**Strain along [0001] under uniaxial stress as a means of setting the mean nearest-neighbour distance of ScInN2 (P-3m1)**

For ScInN2 (P-3m1), the question is which strain along [0001] under uniaxial stress brings the mean nearest-neighbour distance to 2.3023 Å, within 0.0010 Å. This is answered by calculations with PBE in VASP. Runs are limited to -2.4, -1.2, 0, +1.2 and +2.4 %, and no intermediate settings are available.

We begin at 0 %, which gives 2.2971 Å. So far the value is too low. It is known that stretching a crystal usually moves its atoms apart. The search therefore moves to +2.4 %, which gives 2.3088 Å. Drawing a straight line through the two most recent points gives about +1.1 % for the target. The closest setting we can use is +1.2 %, and it yields 2.3028 Å. The target value is thus reached within the tolerance, and the search ends at this point.